We look for the pressure at which Ti2FeSe2S2 (C2/m) has a lattice parameter a of 12.27 Å, within 0.02 Å. The runs use PBEsol in VASP 6.6.1. Only the following settings are available for calculation: 0, 5, 10 and 20 GPa.

At 20 GPa, the first run yields 11.98 Å.

The value so far is too low. Since pressure usually shortens the lattice parameters, the next run uses 5 GPa. It gives 12.28 Å. The tolerance is met, so no further run is needed.